Selection by longitudinal speed of sound within a set of crystals that contain oxygen

The aim was to find, among 12 crystals that contain oxygen, a crystal whose longitudinal speed of sound equals 6.0 km/s to within 0.1 km/s. Each candidate was calculated in turn using SevenNet-l3i5 in SevenNet.

For each candidate the mean atomic mass is already available, and the values are listed below.

\begin{tabular}{lr}
\hline
candidate & mean atomic mass (u) \\
\hline
AlInCu2O4 (C2/m) & 41.6 \\
GaBiO3 (P6\_3/mmc) & 65.3 \\
MgZnRh4O8 (F-43m) & 45.0 \\
Lu3Al4InO12 (R3) & 47.0 \\
TaNbAl2O8 (Cm) & 38.0 \\
Zn2GeSnO6 (R3) & 41.8 \\
SrIr2PbO6 (Pmn2\_1) & 77.5 \\
Hf2In2O7 (C2/m) & 63.5 \\
ZrNb2Pb3O9 (Pm) & 69.5 \\
YBi3Se2O4 (Amm2) & 93.8 \\
In4CO4 (Cmc2\_1) & 59.5 \\
La2ScGaO6 (C2/m) & 48.8 \\
\hline
\end{tabular}

The selection relied on a trend seen in earlier results for crystals that contain oxygen, in which a higher mean atomic mass usually accompanies a lower longitudinal speed of sound.

TaNbAl2O8 was calculated first, with a longitudinal speed of sound of 7.2 km/s. With the result above the target, the search moved to In4CO4, whose mean atomic mass is higher at 59.5 u, and obtained 4.4 km/s. A linear estimate based on the two latest results puts the target near a mean atomic mass of 47.2 u. The nearest remaining candidate is Lu3Al4InO12, with 47.0 u, which yielded 6.1 km/s. As the value lies within the tolerance, this is the crystal sought, found after three runs.